**Crystals of the Cu3Au type that contain palladium screened for a target elastic constant C11**

Which of 11 crystals of the Cu3Au type that contain palladium has an elastic constant C11 of 190.68 GPa, within 10.00 GPa? The elastic constant C11 is calculated for one candidate at a time, with PET-OMat-S in UPET.

Earlier calculations give the formation energy for each candidate, as shown below.

| candidate | formation energy (eV/atom) |
|---|---|
| MnPd3 | -0.25 |
| TaPd3 | -0.33 |
| PdIr3 | 0.17 |
| Co3Pd | 0.06 |
| Cu3Pd | -0.11 |
| ScPd3 | -0.85 |
| YPd3 | -0.87 |
| PdRu3 | 0.25 |
| Pd3Ge | -0.38 |
| LaPd3 | -0.81 |
| MgPd3 | -0.48 |

For crystals of the Cu3Au type that contain palladium, earlier results indicate that a higher formation energy mostly goes with a higher elastic constant C11, and the choice of candidates is guided by this.

The search opens with LaPd3. Its elastic constant C11 is 161.45 GPa. The result falls short of the target. The next candidate therefore has a higher formation energy: MgPd3 (-0.48 eV/atom), which gives 139.03 GPa. Against expectation, the result for MgPd3 is further from the target than before. Other factors besides the formation energy must play a role. We continue. Since the value lies below the target, MnPd3 follows, with its higher formation energy of -0.25 eV/atom. It yields 169.27 GPa. According to a straight line through the last two points, the target lies at a formation energy of about -0.09 eV/atom. The remaining candidate closest to this is Cu3Pd (-0.11 eV/atom), giving 195.18 GPa. This agrees with the target of 190.68 GPa within the tolerance, which identifies the crystal sought after four runs.